We want a crystal among 11 crystals of space group P-4m2 that contain oxygen whose effective electron mass is 0.26 mₑ to within 0.02 mₑ. Each candidate is calculated separately with PBEsol in VASP 6.6.1.

The table lists the minimum direct gap of each candidate, taken from earlier calculations.

<table>
<tr><th>candidate</th><th>minimum direct gap (eV)</th></tr>
<tr><td>Si2SnCO8</td><td>3.2</td></tr>
<tr><td>Zr2GeSnO8</td><td>1.0</td></tr>
<tr><td>Zr2HfSnO8</td><td>2.5</td></tr>
<tr><td>CaZnO2</td><td>1.9</td></tr>
<tr><td>ZrSiO4</td><td>2.2</td></tr>
<tr><td>HfSnO4</td><td>2.0</td></tr>
<tr><td>Mg3CdO4</td><td>1.7</td></tr>
<tr><td>Hf4SiGeSn2O16</td><td>3.3</td></tr>
<tr><td>Hf4Ti2SiGeO16</td><td>3.9</td></tr>
<tr><td>TaAsO4</td><td>1.4</td></tr>
<tr><td>Cs2K3AgTeO2</td><td>1.2</td></tr>
</table>

Earlier results for crystals of space group P-4m2 that contain oxygen show that those with a larger minimum direct gap mostly have a larger effective electron mass. This guides the choice.

The first calculation, for Zr2HfSnO8, gives an effective electron mass of 0.45 mₑ. The value is too high. Moving to a smaller minimum direct gap, we take HfSnO4, whose minimum direct gap is 2.0 eV, and obtain 0.29 mₑ. The last two results, joined by a straight line, point to a minimum direct gap of roughly 1.9 eV. Among those left, CaZnO2 is closest at 1.9 eV, and its result is 0.27 mₑ. The result meets the target, so this crystal ends the search.